**Finding the right biaxial strain in the (0001) plane for a target volume per atom of MgZnSe2 (R-3m)**

At what biaxial strain in the (0001) plane is the volume per atom of MgZnSe2 (R-3m) equal to 20.74 Å³, within 0.04 Å³? We settle this with PBE calculations in VASP 6.6.1. Keep in mind that the runs are limited to -1, 0, +1 and +2 %.

The first run, at −1 %, gives 19.87 Å³. We are too low at the moment. Recall that stretching a crystal usually gives it more volume. Following that, we try +1 % next, which gives 20.44 Å³. Drawing a straight line through the last two results, we expect the target at about +2.1 %. At +2 %, the nearest setting we can use, the result is 20.72 Å³. That meets the target, so we stop after three runs.